**Finding the pressure that gives Be2C (antifluorite) the wanted minimum direct gap**

The task is to find out at which pressure the minimum direct gap of Be2C (antifluorite) equals 4.322 eV, within 0.006 eV, using calculations with PBEsol in GPAW. For this question, the runs are limited to 0, 5, 10, 15 and 20 GPa. Other settings cannot be computed here.

The calculation at 0 GPa comes first and gives 4.219 eV. Here is what we know so far: the first run used the end of the range, and its value is too low. The remaining settings all lie on one side of it. Trying 5 GPa next, we get 4.257 eV. The linear estimate from the last two runs is about 13.6 GPa. The closest setting we can use is 15 GPa, which gives 4.320 eV. This falls within the tolerance, so the search is finished.